We search for the biaxial strain in the (0001) plane that brings the strain normal to the plane of Si5Ge9 (R3m) to 0.444 %, within 0.090 %, using MACE-MPA-0 calculations in MACE 0.3.16. Results can be obtained for -1.6, -0.8, +0.8 and +1.6 %, but not for intermediate or other settings.

The first run, at +0.8 %, gives -0.421 %. The result so far is too low. The search continues on the side indicated by the fact that a crystal that is stretched in a plane usually gets thinner across it, with -0.8 % giving 0.439 %. The result meets the target of 0.444 % within tolerance, so the search stops here, after two runs.